### Crystals of space group Cm: looking for a suitable mean nearest-neighbour distance

To find a crystal with a mean nearest-neighbour distance of 2.144 Å (within 0.040 Å) among 13 crystals of space group Cm, I ran CHGNet 0.3.0 calculations in the chgnet package, one candidate after another. The table below lists each candidate together with its mean atomic mass, known beforehand.

| candidate | mean atomic mass (u) |
|---|---|
| AlGa7N8 | 39.19 |
| Hf2TiNbO8 | 52.15 |
| CdCo2O3 | 46.38 |
| MgSn5O6 | 59.49 |
| MgCdCo4O6 | 39.04 |
| Ta3NbN4O4 | 62.98 |
| Na3Y3Se5S | 63.55 |
| Zn2CdO3 | 48.53 |
| AlGa5As6 | 68.76 |
| ZrHfCN | 73.93 |
| GaInO3 | 46.51 |
| Ge2BiSbTe5 | 123.78 |
| Si6GeC5 | 25.10 |

Past results for crystals of space group Cm show the mean atomic mass and mean nearest-neighbour distance rising together for the most part, with a higher mean atomic mass generally meaning a larger mean nearest-neighbour distance. That shaped the order of the search.

The first candidate was AlGa7N8, with a mean nearest-neighbour distance of 1.948 Å. Being below the target, this pointed towards a higher mean atomic mass, so I took Hf2TiNbO8 next, with a mean atomic mass of 52.15 u, and got 1.960 Å. The value falls short, which calls for a higher mean atomic mass. Na3Y3Se5S, with 63.55 u, gave 2.877 Å. Going by a straight line through the last two results, the target should lie at a mean atomic mass near 54.44 u. I chose MgSn5O6 (59.49 u), the closest of those not yet tried, and got 2.170 Å. So this is the crystal in question, and the search ended after four runs.